This section determines, by calculation with PBE in Quantum ESPRESSO 7.5, the pressure that gives CuO (P4_2/mmc) a density of 5.965 g/cm³ to within 0.020 g/cm³. At settings other than 0, 2, 4, 6 and 8 GPa, no runs could be done.

Starting at 6 GPa, one obtains 6.141 g/cm³.

The current result is too high, and pressure raises the density. This fixes the side on which the next setting is chosen. At 4 GPa the calculation gives 6.050 g/cm³.

A straight line through the last two runs reaches the target at about 2.1 GPa. The nearest available setting is 2 GPa, which gives 5.978 g/cm³.

Since this value satisfies the tolerance, the search terminates after three runs.